The target is a lattice parameter b of 3.0867 Å for Ga3InO6 (Cm), within 0.0040 Å. The setting to vary is the share of Ga replaced by Al. Each run uses PBEsol in VASP 6.6.1. Only the following settings can be computed: 0, 33.3, 66.7 and 100 %.

We start at 100 %. The result is 3.0472 Å.

An extreme setting was tried first. The value there is too low. Only one direction is left open. Setting 33.3 % is run next. It yields 3.0970 Å.

Between 33.3 % and 100 %, the value passes the target. So we run at 66.7 %. This gives 3.0861 Å.

This is close enough. The search is complete after three runs.